# Tuning the transverse strain of BaSrTi2O6 (Amm2) by strain along [100] under uniaxial stress

The aim here is to find the strain along [100] under uniaxial stress at which BaSrTi2O6 (Amm2) has a transverse strain of 0.36 %, to within 0.03 %. The runs were done with PBEsol in Quantum ESPRESSO 7.5. Bear in mind that we can only look at -1, -0.5, +0.5 and +1 %, since those are the settings for which runs can be done here.

A first calculation at -0.5 % yields 0.19 %. The value so far is too low. Since a crystal that is stretched in one direction usually shrinks across it, the next setting to try is -1 %, which gives 0.37 %. The search is finished: the result lies within the tolerance, reached in two runs.